The question here is at which biaxial strain in the (10-10) plane the band gap of Al4C3 (R-3m) reaches 1.54 eV, within 0.02 eV. I answered it with SCAN calculations in VASP. These values were computed on structures that had already been relaxed with r2SCAN. Keep in mind that we can run it at -3, -2, -1 and 0 %, and at no other setting.

Starting at 0 %, the result was 1.64 eV. Next comes −2 %, with a result of 1.39 eV. The reason for this choice is that the first run, at an end of the available settings, gave a value that was too high, which leaves only one side open.

A linear estimate from the last two runs gives about −0.8 %. The next run was therefore at −1 %, the nearest available setting, with a result of 1.53 eV. This result is close enough to 1.54 eV, so no further runs are needed. The search took three runs in total.